## Minimum direct gap of crystals of three elements: search for a set value

Of 13 crystals of three elements, one with a minimum direct gap of 1.4 eV, within 0.1 eV, is sought. Each candidate is calculated in turn with r2SCAN+D3(BJ) in the unnamed plane-wave code. Before these calculations, the structures had been relaxed with r2SCAN.

The table gives the known mean atomic mass of each candidate.

| candidate | mean atomic mass (u) |
|---|---|
| MgSiP2 (I-42d) | 28.58 |
| InAlN2 (Cm) | 42.45 |
| CuBiS2 (Pnma) | 84.16 |
| CuAsS2 (Pnma) | 50.65 |
| LiNbO3 (R3c) | 29.57 |
| CuSbS2 (Pnma) | 62.36 |
| LaNbSe4 (I4_1/a) | 91.28 |
| ZnGeO3 (R-3) | 37.20 |
| ScGaO3 (Cm) | 32.54 |
| YCuS2 (Pnma) | 54.14 |
| LuVO4 (I4_1/amd) | 48.32 |
| ScInO3 (Cm) | 41.55 |
| Zr4HfO10 (Immm) | 46.89 |

Among crystals of three elements, a higher mean atomic mass has mostly gone with a smaller minimum direct gap in earlier results. The choice of candidate follows this trend. First, CuSbS2. Result: 1.0 eV. The result falls short of the target. Next: YCuS2, whose mean atomic mass is lower (54.14 u). Result: 1.5 eV. This meets the target of 1.4 eV, so the search ends with this crystal.